At which biaxial strain in the (0001) plane does the volume per atom of YCo5 (P6/mmm) reach 12.986 Å³, within 0.020 Å³? We answer this with calculations using PBEsol in VASP. Runs can be done at -1.5, -1, -0.5 and 0 %, and at no other setting.

At −0.5 %, the first run gives 13.016 Å³.

The next run uses −1 % and gives 12.936 Å³. This choice follows from two facts: the value so far is too high, and stretching a crystal usually gives it more volume.

No available setting meets the tolerance. The settings −1 % and −0.5 % are neighbours, and the target of 12.986 Å³ falls between their results. Of these, −0.5 % comes closest, with 13.016 Å³. Linear interpolation between them places the target at about −0.69 %.